Task: among 8 bismuth-doped crystals, find one with a change in volume per atom of 4.17 %, within 0.20 %. Method: PBE. Program: the unnamed code. One candidate per run.

Known values of distance to the site's neighbours from earlier calculations are given in the table for each candidate.

```
candidate  crystal structure                                                              defect  mean distance to neighbours (Å)
Cu3AuSn4                P2/m                                          Bi-doped, cell of 32 atoms                             2.87
CdSnF6                   R-3  Bi-doped, +3% biaxial strain in the (0001) plane, cell of 32 atoms                             2.16
Cd2GeSnO6                 R3                                          Bi-doped, cell of 40 atoms                             2.18
Cd2SeS                    Pm                                          Bi-doped, cell of 32 atoms                             2.85
Cu2GeSe3                Imm2                                          Bi-doped, cell of 30 atoms                             2.81
HfSiN2O                 P2_1                                          Bi-doped, cell of 30 atoms                             2.20
TiH2                fluorite                                          Bi-doped, cell of 24 atoms                             2.48
Pb5Se3S2                C2/m                                          Bi-doped, cell of 30 atoms                             2.95
```

Guide for the search: in earlier results for bismuth-doped crystals, the change in volume per atom is mostly smaller where the distance to the site's neighbours is larger. The first candidate, Bi-doped TiH2, gives 9.48 %. The result is too high. Next is a crystal with a larger distance to the site's neighbours: Bi-doped Pb5Se3S2, with 2.95 Å. It gives -0.14 %. A straight line through the last two results puts the target at a distance to the site's neighbours of about 2.74 Å. Closest among those left is Bi-doped Cu2GeSe3 (2.81 Å), which gives 2.38 %. Search ended. Based on the results so far and the search rule, the wanted crystal should have a distance to the site's neighbours between 2.48 Å and 2.81 Å. No untried candidate lies in this range. The closest result was that of Bi-doped Cu2GeSe3, with 2.38 %.